We search 13 crystals of space group P-4m2 for a Young's modulus of 209.0 GPa within 8.0 GPa, computing one candidate at a time with MACE-MPA-0 in MACE 0.3.16.

Previous calculations supply the volume per atom of all candidates, listed below.

```
candidate      volume per atom (Å³)
Eu3LuCd2Hg2                    28.8
Zr2AlBiTe2                     23.9
TlCuTe2                        32.5
TiCo3Rh3Mo                     13.2
Fe3Co2Pd7                      14.1
Zr2Mn3Fe3N2                    11.7
CsYCdN2                        25.4
CuHgTeS                        26.1
Nb3Ga2Fe3C2                    13.3
MnFeNi3Pt3                     13.3
MgHgO2                         15.0
CdCoTe2                        30.4
Ti2MnAl2FeNi2                  12.4
```

The choice follows a trend from earlier results for crystals of space group P-4m2. Where the volume per atom is larger, the Young's modulus is mostly lower.

First you compute MnFeNi3Pt3 and get 240.3 GPa.

To bring the value down, you take MgHgO2, with a larger volume per atom (15.0 Å³), and obtain 69.8 GPa.

The value is too low. Next is Fe3Co2Pd7, whose volume per atom of 14.1 Å³ is smaller, and the result is 207.1 GPa.

The value is close enough to 209.0 GPa, so this crystal is the answer.